For GaAlN2 (Pmn2_1), the mean nearest-neighbour distance depends on strain along [100] under uniaxial stress. The aim is a value of 1.9168 Å, within 0.0008 Å. The calculations are done with PBE in VASP. The settings at which a calculation may be performed are restricted to -2.4, -1.2, 0, +1.2 and +2.4 %.

At +1.2 %, the first run yields 1.9191 Å.

So far the result was too high. It is known that stretching a crystal usually moves its atoms apart. That pointed to 0 % as the next setting. The run gave 1.9150 Å. Between 0 % and +1.2 % there is no other setting. The target, 1.9168 Å, falls between their results. Neither is close enough. The best result is 1.9150 Å, from 0 %. Interpolating linearly gives an estimate of about +0.5 %.